# Picking a crystal by ionisation energy from films with (11-20) faces

Among 12 films with (11-20) faces, I want the one whose ionisation energy comes to 5.583 eV within 0.100 eV. The ionisation energy is calculated with r2SCAN+rVV10 in the unnamed plane-wave code, candidate by candidate. The band gap of every candidate is known from earlier calculations. I list them here.

```
candidate         crystal structure             film  band gap (eV)
BaMg2As2(11-20)               P-3m1            6.7 Å           0.98
CaClF(11-20)               P6_3/mmc            3.9 Å           6.18
Al3GaP2N2(11-20)               P3m1            8.7 Å           1.34
CdPbSeS(11-20)                  R3m            6.3 Å           1.97
ZnMoN2(11-20)              P6_3/mmc            4.3 Å           0.25
ZnS(11-20)                 wurtzite            3.8 Å           3.61
Y2ScGaN4(11-20)                 R3m            4.9 Å           0.62
MgCN2(11-20)               P6_3/mmc            6.5 Å           3.83
ZnInAsTe(11-20)                 R3m            4.3 Å           1.96
SnPbSeS(11-20)                  R3m           10.7 Å           0.61
Pb5Te3Se2(11-20)               R-3m            4.5 Å           1.52
Si3Ge(11-20)                    R3m  7.8 Å, H-capped           1.39
```

For films with (11-20) faces, earlier results suggest that the ionisation energy is mostly higher where the band gap is larger. I pick candidates on that basis.

I begin with ZnInAsTe(11-20) and get 5.415 eV. Too low, so next a crystal with a larger band gap: CdPbSeS(11-20), at 1.97 eV. It gives 5.574 eV. This is the crystal sought. Search finished after two runs.